This section asks what biaxial strain in the (001) plane brings the product of resistivity and mean free path of ZrN (rock salt) to 6.66 ×10⁻¹⁶ Ω m². A tolerance of 0.01 ×10⁻¹⁶ Ω m² applies, and the calculations use r2SCAN in the unnamed code. Runs can be carried out at -3, -2, -1 and 0 %, and at no other setting.

The initial run is made at -2 % and gives 6.52 ×10⁻¹⁶ Ω m². The result lies below the target. A single run gives no direction, so the next run is at -1 %. This yields 6.59 ×10⁻¹⁶ Ω m². Drawing a straight line through the two latest points places the target near 0.0 %. The run is made at 0 %, the nearest available setting, and gives 6.66 ×10⁻¹⁶ Ω m². This meets the target of 6.66 ×10⁻¹⁶ Ω m² within the tolerance. Three runs were needed in total.